## Finding a crystal with a given mean nearest-neighbour distance among crystals that contain platinum

One candidate at a time, the mean nearest-neighbour distance is calculated with optB88-vdW in SIESTA until one of 8 crystals that contain platinum gives 2.886 Å within 0.010 Å. Known in advance for all candidates: the mean atomic mass.

<table>
<tr><th>candidate</th><th>mean atomic mass (u)</th></tr>
<tr><td>La2GaPt2As (Imm2)</td><td>135</td></tr>
<tr><td>TiPt (CsCl type)</td><td>121</td></tr>
<tr><td>La2Ag3Pt3 (Amm2)</td><td>148</td></tr>
<tr><td>YPtBi (half-Heusler)</td><td>164</td></tr>
<tr><td>ZrPtSi (Pnma)</td><td>105</td></tr>
<tr><td>PtSiSnC (P3m1)</td><td>88</td></tr>
<tr><td>La2In3Pt3 (Amm2)</td><td>151</td></tr>
<tr><td>NiCu2Pt (I4/mmm)</td><td>95</td></tr>
</table>

For crystals that contain platinum, mean atomic mass and mean nearest-neighbour distance have mostly risen together in earlier results: a higher mean atomic mass, a larger mean nearest-neighbour distance. Candidates are picked accordingly. Starting with NiCu2Pt, the mean nearest-neighbour distance comes out as 2.610 Å. A higher mean atomic mass should raise the result. Candidate La2GaPt2As (135 u) gives 2.745 Å. Since the value is below the target, La2In3Pt3 follows, with its higher mean atomic mass of 151 u. It gives 2.929 Å. A linear estimate through the last two points gives a mean atomic mass of about 147 u. Candidate La2Ag3Pt3 (148 u) is nearest and gives 2.897 Å. No crystal found. The results and the search rule place the mean atomic mass of the wanted crystal between 135 u and 148 u. None of the remaining untried candidates lies in that interval. Nearest value: 2.897 Å, for La2Ag3Pt3.